## Screening crystals that contain oxygen for a wanted density

We are looking for a crystal among 13 crystals that contain oxygen with a density of 6.07 g/cm³, give or take 0.10 g/cm³. Each candidate is calculated in turn with MACE-MPA-0 in MACE.

Here are the candidates with their known mean atomic mass:

```
candidate            mean atomic mass (u)
HfTiMoO6 (Imm2)                     46.48
RbInPdO3 (Imm2)                     59.12
RhO2 (rutile)                       44.97
MgHf2O5 (Cmcm)                      57.66
AlInCdO4 (Imma)                     45.46
Na3LiNb2Sb2O12 (R3)                 34.86
Ca4AsPO (P4/mmm)                    40.32
BaSc2ZrO6 (Pmc2_1)                  41.45
NaGdO2 (I4_1/amd)                   53.06
MnCrO4 (Cmmm)                       28.49
La2ScInO6 (P4/mmm)                  53.36
MgZnCd4O6 (P3m1)                    52.94
YHO2 (Pnma)                         30.48
```

For crystals that contain oxygen, earlier results suggest that the mean atomic mass and the density tend to rise together: a higher mean atomic mass mostly means a higher density. That guides which candidate to try.

1. The first candidate is HfTiMoO6, and its density comes out as 7.41 g/cm³.
2. Too high, so the next candidate should have a lower mean atomic mass. We take Na3LiNb2Sb2O12 (34.86 u) and get 4.87 g/cm³.
3. Drawing a straight line through the last two points, the target should be near a mean atomic mass of 40.35 u. We take Ca4AsPO (40.32 u), the nearest one left, and get 2.94 g/cm³.
4. Ca4AsPO does not follow the rule of thumb: its result moved away from the target. So the mean atomic mass is not everything, and we continue. Since that falls short, we go for a higher mean atomic mass. AlInCdO4, with a mean atomic mass of 45.46 u, gives 6.02 g/cm³.

The result falls inside the tolerance, so this crystal is the one we were after.